The task: find, among 13 crystals that contain tellurium, a crystal whose minimum direct gap is 3.6 eV, within 0.1 eV. Each candidate gets its own PBE0@PBE calculation in GPAW. Before these calculations, we relax the crystal structures with PBEsol.

We already know the mean atomic mass of every candidate, as the table shows.

| candidate | structure | mean atomic mass (u) |
|---|---|---|
| MgCdTe2 | P-4m2 | 98.0 |
| Zn3Te2S | I-4m2 | 80.6 |
| GaInTeS | Pmn2_1 | 86.1 |
| ZnCdTe2 | I-42d | 108.2 |
| Na2Te | antifluorite | 57.9 |
| In2Te3 | P6_1 | 122.5 |
| Zn3TeSeS | P3m1 | 72.5 |
| WTeO6 | P2_1/c | 50.9 |
| BaLiTeF | P4/nmm | 72.7 |
| ZnCd3HgTe5 | Cm | 124.1 |
| Cs2TeI6 | Fm-3m | 128.3 |
| Sr2ZnTeO6 | C2/m | 46.4 |
| Zn3CdTe4 | P3m1 | 102.4 |

For crystals that contain tellurium, earlier results link a higher mean atomic mass to a smaller minimum direct gap in most cases. We let this steer the search.

Our first choice, Sr2ZnTeO6, yields 4.0 eV.

We need a lower value, so we choose Na2Te, with a higher mean atomic mass of 57.9 u. Its result is 3.5 eV.

With this crystal the search is complete after two runs, since it is the one we are looking for.